## Crystals of space group P-6m2: identification of a crystal with a specified maximum zone-centre phonon frequency without LO shift

The search covers 14 crystals of space group P-6m2, with the aim of finding a maximum zone-centre phonon frequency without LO shift of 390 cm⁻¹ (tolerance 20 cm⁻¹). Candidates were calculated one after another with rVV10 in the unnamed code.

The mean nearest-neighbour distance of each candidate, taken from earlier calculations, is listed below.

<table>
<tr><th>candidate</th><th>mean nearest-neighbour distance (Å)</th></tr>
<tr><td>VSbS4</td><td>2.55</td></tr>
<tr><td>Ga2TeSe</td><td>2.55</td></tr>
<tr><td>Ti3WTe8</td><td>2.81</td></tr>
<tr><td>GaInSeS</td><td>2.55</td></tr>
<tr><td>BN</td><td>1.45</td></tr>
<tr><td>NbTeS</td><td>2.68</td></tr>
<tr><td>NbSnS4</td><td>2.58</td></tr>
<tr><td>NbFeSe2S2</td><td>2.47</td></tr>
<tr><td>AlN</td><td>1.82</td></tr>
<tr><td>Al2B2SbN3</td><td>2.20</td></tr>
<tr><td>ScPbAsI2</td><td>3.02</td></tr>
<tr><td>TiMo3Se8</td><td>2.57</td></tr>
<tr><td>MoTe2</td><td>2.76</td></tr>
<tr><td>GaN</td><td>1.87</td></tr>
</table>

For crystals of space group P-6m2, earlier results indicate that the maximum zone-centre phonon frequency without LO shift tends to be lower when the mean nearest-neighbour distance is larger. This was used to select the next candidate.

The first candidate is GaN, with a maximum zone-centre phonon frequency without LO shift of 694 cm⁻¹. The result is too high. The next candidate, Al2B2SbN3, has a larger mean nearest-neighbour distance (2.20 Å) and gives 663 cm⁻¹. Too high. Moving to a larger mean nearest-neighbour distance, the next candidate is NbSnS4 (2.58 Å), which yields 354 cm⁻¹. The value lies below the target. Ga2TeSe, whose mean nearest-neighbour distance is smaller at 2.55 Å, was calculated next and gives 275 cm⁻¹. Against the rule of thumb, Ga2TeSe lies further from the target. Other factors than the mean nearest-neighbour distance evidently matter. The search continues. To raise the result, a candidate with a smaller mean nearest-neighbour distance was selected: NbFeSe2S2, with 2.47 Å. It gives 379 cm⁻¹. With this result within the tolerance, the search is complete. It required five runs.